Target birefringence of MgO (rock salt): scan over biaxial strain in the (001) plane

This search looked for the biaxial strain in the (001) plane at which MgO (rock salt) had a birefringence of 0.008, within 0.001. All runs used PBE in Quantum ESPRESSO. Runs were limited to -2.4, -1.6, -0.8 and 0 %, and the answer was sought among these settings only.

The first run, at -2.4 %, gave 0.026. The opening run sat at one end of the range of settings, and its result was too high. That left settings on one side only, and the run at -1.6 % that followed gave 0.017.

A straight line through the last two runs reached the target at about -0.80 %. The nearest available setting was -0.8 %, which gave 0.008. This was close enough to the target, and we stopped the search at that point.